Matching a chosen change in volume per atom within tin-doped crystals that contain nitrogen

We are looking for a crystal with a change in volume per atom of 1.7 %, give or take 0.1 %, among 11 tin-doped crystals that contain nitrogen. Each candidate is calculated in turn with SevenNet-l3i5, using SevenNet.

The table below gives the distance to the site's neighbours of every candidate, taken from earlier calculations.

| candidate | crystal structure | defect | mean distance to neighbours (Å) |
|---|---|---|---|
| InAlN2 | I-42d | Sn-doped, cell of 32 atoms | 2.17 |
| GaNO4 | I-4 | Sn-doped, cell of 24 atoms | 2.04 |
| Hf2TiCN2 | P-3m1 | Sn-doped, cell of 24 atoms | 2.26 |
| TiNb3N4 | P-6m2 | Sn-doped, cell of 32 atoms | 2.30 |
| Al3Ga2InN6 | P3m1 | Sn-doped, cell of 36 atoms | 2.11 |
| Ga3AlN4 | Pmc2_1 | Sn-doped, cell of 32 atoms | 2.09 |
| TiN | rock salt | Sn-doped, cell of 32 atoms | 2.18 |
| Y2Sc2InN5 | R3m | Sn-doped, cell of 40 atoms | 2.29 |
| Al2AsN | Cm | Sn-doped, cell of 32 atoms | 2.23 |
| Ga2B3N5 | Cm | Sn-doped, cell of 30 atoms | 2.03 |
| Si3Ge9N16 | P1 | Sn-doped, cell of 28 atoms | 2.02 |

The choice is steered by earlier results for tin-doped crystals that contain nitrogen, in which distance to the site's neighbours and change in volume per atom mostly move in opposite directions, a larger distance to the site's neighbours going with a smaller change in volume per atom.

The first candidate is Sn-doped GaNO4, and its change in volume per atom comes out as 9.7 %.

Above target, hence a candidate with a larger distance to the site's neighbours: Sn-doped TiNb3N4, with 2.30 Å, giving 1.3 %.

The last two results, joined by a straight line, point to a distance to the site's neighbours of about 2.29 Å. Running Sn-doped Y2Sc2InN5 (2.29 Å), the nearest remaining, gives 0.0 %.

Sn-doped Y2Sc2InN5 does not follow the rule of thumb: its result is further from the target. Distance to the site's neighbours alone is not enough to guide the choice, and we go on. Since that is too low, Sn-doped Al2AsN is run next for its smaller distance to the site's neighbours (2.23 Å). It gives 1.7 %.

That is the one. Four runs in all.